# Exercise: choosing among crystals of three elements by Debye temperature

Which of these 11 crystals of three elements reaches a Debye temperature of 319.23 K, within 20.00 K? Candidates are calculated singly with PBE+D4 in CP2K. Below, mean nearest-neighbour distance for each candidate, taken from earlier calculations.

```
candidate,structure,mean nearest-neighbour distance (Å)
GaBP2,R3m,2.064
Al2PN,Pmc2_1,2.022
In2PN,Pmc2_1,2.286
La2Se2S,P-6m2,2.901
Al3SbAs2,I-4m2,2.505
KBiO2,R-3m,2.535
Cd4Se3S,P-43m,2.602
BaLiCl3,cubic perovskite,2.627
In3AsP2,I-4m2,2.580
Al2AsP,R3m,2.386
Al4BiSb3,P-4m2,2.685
```

Earlier results for crystals of three elements show that a larger mean nearest-neighbour distance mostly goes with a lower Debye temperature. This guides the choice. The first candidate is Al2AsP, with a Debye temperature of 454.50 K. The result is above the target, so we move to a larger mean nearest-neighbour distance and take Cd4Se3S, at 2.602 Å. Result: 179.45 K. A linear estimate places the target at about 2.492 Å in mean nearest-neighbour distance. Of the remaining crystals, Al3SbAs2 (2.505 Å) is nearest. Result: 346.33 K. By a straight line through the last two points, the target needs a mean nearest-neighbour distance near 2.521 Å. KBiO2, with 2.535 Å, is closest among the rest and yields 310.16 K. This is the crystal sought, found after four runs.